Which of 16 crystals that contain oxygen has a volume per atom of 12.2 Å³, within 0.3 Å³? We calculate the volume per atom one candidate at a time with PBE in CP2K.

The mean atomic mass of each candidate is known beforehand and is shown below.

\begin{tabular}{lrr}
\hline
candidate & structure & mean atomic mass (u) \\
\hline
ScGaO3 & cubic perovskite & 32.5 \\
La2CrO6 & I-42m & 47.3 \\
HfO2 & Pbca & 70.2 \\
TiSnPb2O6 & I4/m & 67.7 \\
ScNbO4 & Cmmm & 33.6 \\
ScFeO3 & R32 & 29.8 \\
VO2 & P4\_2/mnm & 27.6 \\
GeSnO4 & P-4m2 & 42.6 \\
YClO & P4/nmm & 46.8 \\
HfTaO4 & Cmmm & 70.6 \\
ScInCdO4 & R3m & 48.0 \\
Sr3Ta2SnO9 & P4/mmm & 59.2 \\
TiSiO4 & Cmmm & 23.3 \\
RhO2 & rutile & 45.0 \\
SiO2 & fluorite & 20.0 \\
Hf3TiO8 & P-4m2 & 59.3 \\
\hline
\end{tabular}

In earlier results for crystals that contain oxygen, the ones whose mean atomic mass is higher mostly have a volume per atom that is larger, so the mean atomic mass is a useful guide here.

We start with HfO2, which gives a volume per atom of 11.5 Å³.

Too low a value calls for a higher mean atomic mass. The candidate HfTaO4, with 70.6 u, is calculated next and gives 12.2 Å³.

This is the crystal we were looking for, so the search stops here.